Which strain along [1-100] under uniaxial stress brings the band gap of AlBPN (P3m1) to 1.87 eV, within 0.01 eV? Calculations with HSE06 in VASP can answer this. Before these calculations, the structures were relaxed with a different method, PBEsol. Please keep in mind that only -1.5, -1, -0.5 and 0 % can be computed. Intermediate settings are not accessible.

At 0 %, the calculation gives 2.03 eV.

Since the starting point was an extreme setting and the result was too high, the search can only move in one direction. The next candidate is -1 %, and it yields 1.90 eV.

The last step went the right way but not far enough, so the next run was at -1.5 %, further on. It gave 1.83 eV.

The target of 1.87 eV falls between the results obtained at the neighbouring settings -1.5 % and -1 %. Neither is within the tolerance, so no setting is found. The closest result is the one for -1 %, namely 1.90 eV. A linear estimate between the two points gives about -1.21 %.